Ge5TeSe4 (C2/m): pressure required for a given lattice parameter a

Objective: a lattice parameter a of 13.129 Å ± 0.006 Å for Ge5TeSe4 (C2/m), reached by adjusting the pressure. Method: LDA, run in SIESTA. The search is confined to 0, 0.5, 1, 1.5 and 2 GPa, since runs are possible at these settings only.

A first run at 0 GPa gives a value of 13.217 Å. The result so far is too high, and pressure usually shortens the lattice parameters. On that basis the search continues with 1 GPa, which returns 13.159 Å. By a linear estimate the target lies at about 1.52 GPa. The nearest setting, 1.5 GPa, is run next and gives 13.128 Å. This is within tolerance of the target, and the search ends.